Here the goal is an effective electron mass of 0.238 mₑ, to within 0.020 mₑ, and the candidates are 12 crystals that contain aluminium. Using PBEsol in Quantum ESPRESSO, we calculate them one at a time. Earlier calculations already give the band gap of each candidate, as listed below.

\begin{tabular}{lr}
\hline
candidate & band gap (eV) \\
\hline
Al2InBN4 (P-42m) & 2.0 \\
Sc2AlGa3N6 (Cm) & 2.4 \\
La3YAl4O12 (Im-3m) & 3.3 \\
AlGa4As4P (Imm2) & 0.9 \\
MgAlGaO4 (R3m) & 3.0 \\
Sr4Al6O13 (I-43m) & 3.4 \\
AlGa6As5P2 (R3m) & 0.7 \\
Al6GaBN8 (Pm) & 3.7 \\
Al2CdTe2Se2 (P1) & 0.4 \\
YAl2InN4 (P-42m) & 1.3 \\
ScAlBi2O6 (R3m) & 2.5 \\
ZrAlAu (half-Heusler) & 0.5 \\
\hline
\end{tabular}

Previous results give us a rule of thumb for crystals that contain aluminium. When their band gap is larger, their effective electron mass is mostly larger too, and this guides the choice.

Our first calculation, for MgAlGaO4, gives 0.307 mₑ. The value lies above the target. A crystal with a smaller band gap should help, so Sc2AlGa3N6 (2.4 eV) is next, giving 0.236 mₑ. That matches the target of 0.238 mₑ, so this crystal is the one the search was after.